At which biaxial strain in the (0001) plane does the strain normal to the plane of LiGaS2 (P-3m1) reach 1.24 %, within 0.10 %? Calculations with PBEsol in VASP answer this. The runs are limited to -3, -1.5, +1.5 and +3 %.

We start at −1.5 %. The result is 0.58 %. So far the result is too low. Since a crystal that is stretched in a plane usually gets thinner across it, the next run uses −3 %. The result is 1.26 %. That is within the tolerance. The search ends at −3 %, with 1.26 %, after two runs. Interpolated, the point where the value equals 1.24 % lies near −2.96 %.